For HfN (rock salt), the biaxial strain in the (111) plane is sought at which the mean nearest-neighbour distance equals 2.2898 Å to within 0.0020 Å. Each run uses PBE in CP2K. Calculations are available only at 0, +1.2, +2.4 and +3.6 %.

A first calculation at 0 % gives 2.2580 Å. Given that stretching a crystal usually moves its atoms apart and that the present value is too low, the next run uses +2.4 %. Its result is 2.2788 Å. The last two runs, joined by a straight line, point to about +3.7 %. At +3.6 %, the nearest available setting, the result is 2.2908 Å. This run is within the tolerance, and the search concludes after three runs.